The aim of this part is to find the biaxial strain in the (010) plane at which the volume per atom of Bi2Se3 (Pnma) reaches 26.7 Å³, to within 0.1 Å³, using PET-OMat-S+D3(BJ) calculations in UPET 0.3.1. Only the settings -4.5, -3, -1.5 and 0 % were available for the runs.

I started with a run at 0 %, which gives 27.3 Å³. Physics gives a clear hint here: stretching a crystal usually gives it more volume. With the value too high, the next setting to try was -1.5 %, and it produced 26.9 Å³. Because the last step was in the right direction but too small, -3 % was tried next, further along, and it gives 26.4 Å³. Neither -3 % nor -1.5 % meets the tolerance, although the target of 26.7 Å³ lies between their results and the two settings are neighbours. The closest result is 26.9 Å³, from -1.5 %. Drawing a straight line between both results gives about -2.1 % for the target.